The aim is a volume per atom of 10.98 Å³ for Li2Mn3CdO8 (R-3m), within 0.05 Å³, and the setting to vary is the biaxial strain in the (11-20) plane. Each run is a PBE calculation in the unnamed plane-wave code. Runs are possible at -3, -1.5, 0, +1.5 and +3 %, and at no other settings.

To start, I take 0 % and get 11.47 Å³. So far the result is too high, and I know that stretching a crystal usually gives it more volume. That points me to -1.5 %. It gives 11.21 Å³. From a straight line through the two latest points I estimate about -2.8 %. So I run at -3 %, the nearest setting available, and find 10.95 Å³. This is near enough to 10.98 Å³, and the search is finished.

For reference, here are all of these runs in the order I carried them out.

```
strain (%)  volume per atom (Å³)
0                          11.47
-1.5                       11.21
-3                         10.95
```